# Finding the biaxial strain in the (10-10) plane that gives In2SbP (P3m1) a chosen volume per atom

The aim is to find the biaxial strain in the (10-10) plane at which In2SbP (P3m1) has a volume per atom of 28.63 Å³, within 0.06 Å³. The runs were made with PBEsol in VASP. Calculations can be run only at the settings -3.6, -2.4, -1.2 and 0 %, so the answer has to be taken from among these values.

At 0 %, the first run yields 29.83 Å³. Here the value is too high, and stretching a crystal usually gives it more volume. This points to -1.2 % as the next setting, which yields 29.41 Å³.

A linear estimate from the last two results places the target near -3.4 %, so the next run is at -3.6 %, the closest setting. It gives 28.60 Å³. This is within the tolerance of the target, so the search ends after three runs.